Here is our question. Which of 12 crystals that contain tellurium has a minimum direct gap of 0.49 eV, within 0.04 eV? We calculate the minimum direct gap for one candidate at a time, using HSE06 in VASP 6.6.1. The crystal structures were relaxed before these calculations. This was done with another method, r2SCAN+D3(BJ). Before starting, look at the mean atomic mass. The table gives it for all candidates.

```
candidate           mean atomic mass (u)
Ga4TeSeS2 (P3m1)                    68.7
BiSbTe2Se (R3m)                    133.0
Bi4Te3O3 (R3m)                     126.7
ScInTe3 (P3m1)                     108.5
Bi3SbTe6 (Pm)                      151.4
Sb2TeSeS (R3m)                      96.4
Sb2Te3 (C2/m)                      125.3
Bi4Te3S3 (R3m)                     131.5
InTe (P6_3/mmc)                    121.2
Sb2TeSe2 (R3m)                     105.8
ScSbTe2Se (P2_1/m)                 100.2
Al4TeSeS2 (P3m1)                    47.3
```

Earlier results for crystals that contain tellurium show a trend. Those with a higher mean atomic mass mostly have a smaller minimum direct gap. We use this to guide our choice.

1. Our first choice is ScSbTe2Se. For it we obtain 1.56 eV.
2. The target is lower than this. We move to a crystal with a higher mean atomic mass. That is BiSbTe2Se, at 133.0 u. The result is 0.47 eV.

Here we have found the crystal we were looking for. No more candidates need checking.